Find the pressure for which the lattice parameter a of AuSn (NiAs type) is 4.354 Å, to within 0.002 Å. The lattice parameter a comes from PBE+D3(BJ) calculations in CP2K 2026.2. The available settings are 0, 0.5, 1, 1.5 and 2 GPa. There are no runs at any other setting.

Starting point: 0 GPa, which gives 4.371 Å. Current value: too high. The physics says that pressure usually shortens the lattice parameters, so the next setting is 0.5 GPa, and it yields 4.362 Å.

Draw a straight line through the last two points: it hits the target near 0.94 GPa. We take 1 GPa, the closest setting, and get 4.353 Å. That is within the tolerance, so the search stops here.